Our target is a lattice parameter a of 7.650 Å for CdAs2 (I4_122), with a tolerance of 0.010 Å. The setting we vary is the pressure, and each run uses LDA in Quantum ESPRESSO 7.5. Runs are limited to 0, 1.5, 3 and 4.5 GPa, and no other setting can be chosen.

The search begins with a run at 0 GPa, which gives 7.833 Å. So far the result is too high, and pressure usually shortens the lattice parameters. The search therefore moves to 1.5 GPa, on the side that corrects this, and obtains 7.737 Å. From a straight line through the last two points, the target should lie near 2.9 GPa. The nearest setting we can use is 3 GPa, and it gives 7.648 Å. This meets the target within the tolerance, and the search is complete after three runs.